We ask at which pressure the mean nearest-neighbour distance of NiS (NiAs type) reaches 2.338 Å, within 0.003 Å. r2SCAN calculations in the unnamed code answer this. Calculations are available only at 0, 5, 10 and 15 GPa.

The first run, at 10 GPa, gives 2.317 Å. Because pressure usually brings the atoms closer together, a result that is too low points to 0 GPa. That setting gives 2.364 Å.

A straight line through the last two runs reaches the target at about 5.5 GPa. The nearest available setting is 5 GPa. It gives 2.339 Å. It matches the target of 2.338 Å within the tolerance. No further runs are needed.